Calculations with LDA, carried out in GPAW 26.7.0, were used to determine the pressure at which the lattice parameter c of KNa2CuO2 (I4mm) equals 8.5231 Å within 0.0200 Å. Results exist for the settings 0, 4, 8 and 12 GPa only. Intermediate settings were not computed.

A first calculation at 0 GPa gives 10.4502 Å. As pressure usually shortens the lattice parameters, and the value obtained so far was too high, the search continued with 8 GPa. The result was 8.5807 Å.

The previous step approached the target without reaching it. A run further on, at 12 GPa, yields 8.4801 Å. The closest result, 8.4801 Å, was obtained with 12 GPa, but it is not within the tolerance. Neither is the result of the neighbouring setting. The two settings, 8 GPa and 12 GPa, give values on either side of 8.5231 Å, and a linear estimate places the target at approximately 10.3 GPa.